Among 10 germanium-doped crystals that contain tellurium, a crystal with a change in volume per atom of 2.46 %, within 0.10 %, was sought. Candidates were calculated one after another with PBEsol in VASP. Values of the distance to the site's neighbours, taken from earlier calculations, were available for all candidates and are listed below.

```
candidate    crystal structure                      defect  mean distance to neighbours (Å)
KPTeH2O3                    Cm  Ge-doped, cell of 32 atoms                           1.7973
SnSb2Te2Se2               R-3m  Ge-doped, cell of 28 atoms                           2.8249
In2CuAgTe4                 I-4  Ge-doped, cell of 32 atoms                           2.7756
CdTe               zinc blende  Ge-doped, cell of 32 atoms                           2.8693
Ga2HgTe4                   I-4  Ge-doped, cell of 35 atoms                           2.6951
ZnCuAgSiTe4                I-4  Ge-doped, cell of 32 atoms                           2.6406
GaIn2Te2Se                P3m1  Ge-doped, cell of 24 atoms                           2.8948
AlGaAg2Te4                 I-4  Ge-doped, cell of 32 atoms                           2.7359
Li2GaPTe                P4/mmm  Ge-doped, cell of 25 atoms                           2.5621
GaTe                 rock salt  Ge-doped, cell of 54 atoms                           2.9224
```

The choice of candidates followed earlier results for germanium-doped crystals that contain tellurium, in which a larger distance to the site's neighbours mostly came with a smaller change in volume per atom.

1. Calculation began with Ge-doped AlGaAg2Te4, whose change in volume per atom came out at 0.86 %.
2. The result fell short of the target, and Ge-doped Li2GaPTe, whose distance to the site's neighbours was 2.5621 Å, was chosen for its smaller distance to the site's neighbours. It gave 2.45 %.

With this result, the crystal that had been sought was found after two runs.